The task is to find the strain along [100] under uniaxial stress at which Nb2AsP (Imm2) has a uniaxial stress of −2.701 GPa, within 0.300 GPa, using MACE-MPA-0 calculations in MACE 0.3.16. Here the choice is restricted: a run can be set up at -1, -0.5, +0.5 and +1 %, but nowhere else.

Starting at +1 %, the calculation gives 2.560 GPa. It is well established that more stretching needs more tensile stress. Given that the current value is too high, −0.5 % is the natural next choice, and it yields −1.312 GPa.

A linear estimate puts the target at about −1.04 %. With −1 % as the closest available setting, the calculation returns −2.668 GPa. That meets the target within the tolerance, so no further runs are needed.